The question is which of 11 crystals that contain zinc reaches a density of 5.062 g/cm³, with a tolerance of 0.100 g/cm³. r2SCAN+rVV10 calculations in the unnamed code test one candidate at a time. The mean atomic mass of each candidate is already known:

| candidate | structure | mean atomic mass (u) |
|---|---|---|
| Zn4Cu4AsP3 | P-43m | 57.0 |
| ZnC6 | P6/mmm | 19.6 |
| ZnBe3Se3S | R3m | 45.2 |
| MgZnO2 | R-3m | 30.4 |
| ZnNiCu2 | P4/mmm | 62.8 |
| ZnCdPb2O4 | I4mm | 82.0 |
| MgZn2CdO4 | Amm2 | 41.4 |
| ZnMoO4 | I4_1/a | 37.6 |
| Mg3ZnO4 | P4/mmm | 25.3 |
| ScZn2Al2InO8 | C2/m | 33.7 |
| Mg4Zn3O7 | C2/m | 29.0 |

Within crystals that contain zinc, mean atomic mass and density mostly rise together in earlier results, with a higher mean atomic mass giving a higher density. This guides which candidate comes next. Calculated first, MgZnO2 gives a density of 5.357 g/cm³. Too high, so the search moves to a lower mean atomic mass. Mg4Zn3O7, at 29.0 u, gives 5.111 g/cm³. This crystal meets the target within the tolerance, which ends the search.